We have 9 crystals that contain aluminium to choose from. We want one with a density of states near the Fermi level of 0.63 states/eV per atom, give or take 0.04 states/eV per atom. Each candidate is calculated in turn with MS-PBEl in VASP 6.6.1. The geometry of each crystal was relaxed earlier, using r2SCAN.

We do not need to calculate the mean atomic mass. It is known for all candidates:

```
candidate           mean atomic mass (u)
Mn6AlNi (Pm-3)                     51.91
AlNi (C2/m)                        42.84
AlNi2AgTe4 (I-42m)                 95.33
AlNi (CsCl type)                   42.84
Ti2AlC (P6_3/mmc)                  33.68
AlCu2AgTe4 (I-42m)                 96.54
Ti5Al2C3 (R-3m)                    32.93
Ta6AlNi (Pm-3)                    146.42
Ti6AlNi (Pm-3)                     46.61
```

Earlier results for crystals that contain aluminium show that those with a higher mean atomic mass mostly have a higher density of states near the Fermi level. We use this to guide the choice. The first candidate is Ta6AlNi. Its density of states near the Fermi level comes out as 1.33 states/eV per atom. We are above the target. So we look for a lower mean atomic mass. AlNi2AgTe4, at 95.33 u, gives 0.66 states/eV per atom. It meets the target within the tolerance. We have found our crystal.